# Finding a crystal with a target volume per atom among crystals with the wurtzite structure

The task is to find which of 9 crystals with the wurtzite structure reaches a volume per atom of 10.45 Å³ ±0.70 Å³. Candidates are run one by one with PBE+D4 in the unnamed plane-wave code. Each candidate's mean atomic mass is known in advance:

\begin{tabular}{lr}
\hline
candidate & mean atomic mass (u) \\
\hline
GaAs & 72.3 \\
InAs & 94.9 \\
SiC & 20.0 \\
AlN & 20.5 \\
GaN & 41.9 \\
ZnS & 48.7 \\
CdSe & 95.7 \\
CdS & 72.2 \\
BN & 12.4 \\
\hline
\end{tabular}

Among crystals with the wurtzite structure, those with a higher mean atomic mass have mostly had a larger volume per atom in earlier results. That guides which candidate to try.

First candidate CdSe, result 28.58 Å³.

Since the value is too high, the next candidate is AlN, whose mean atomic mass is lower (20.5 u). Result: 10.40 Å³.

This crystal fits, so the search stops.